Our candidates are 15 films that contain gallium. The goal is an ionisation energy of 5.408 eV, within 0.050 eV. Each calculation uses PBEsol in GPAW and covers one crystal. Here is the band gap of each candidate, as found in earlier calculations.

\begin{tabular}{lrrr}
\hline
candidate & crystal structure & film & band gap (eV) \\
\hline
GaBSb2(11-20) & R3m & 4.0 Å & 0.89 \\
Ga2InSb3(11-20) & P3m1 & 8.8 Å & 0.60 \\
AlGa2As2P(100) & I-4m2 & 7.9 Å & 1.05 \\
Ga2O3(0001) & R-3c & 4.5 Å & 2.45 \\
LiGaTe2(11-20) & R3m & 4.3 Å & 2.18 \\
AlGaSbAs(11-20) & P3m1 & 4.2 Å & 1.60 \\
AlGa4As5(100) & I-4 & 9.0 Å & 0.79 \\
AlGa5P6(010) & Cm & 11.5 Å & 1.05 \\
Al2Ga3Sb3As2(010) & Cm & 4.2 Å & 1.37 \\
Ga4InAs5(100) & I-4 & 9.1 Å & 0.84 \\
GaCuSeS(11-20) & P3m1 & 5.8 Å & 0.69 \\
AlGa3Sb4(010) & Cm & 10.8 Å & 0.46 \\
GaAgAsBr(010) & Cc & 4.2 Å & 2.14 \\
GaAlSb2(11-20) & P3m1 & 6.5 Å & 0.40 \\
AlGaInAs3(010) & Cm & 6.2 Å & 0.29 \\
\hline
\end{tabular}

Among films that contain gallium, a larger band gap mostly goes with a higher ionisation energy, according to earlier results. That helps us pick the next candidate.

First up is GaCuSeS(11-20), with an ionisation energy of 5.247 eV. The result is too low. We move to a larger band gap and take GaBSb2(11-20) (0.89 eV). It gives 5.047 eV. The rule of thumb fails for GaBSb2(11-20). Its result is further from the target. Other things matter besides the band gap. We go on. We are below the target. So we look for a larger band gap. AlGaSbAs(11-20), at 1.60 eV, gives 5.400 eV. That is close enough to 5.408 eV. This crystal is the one we wanted.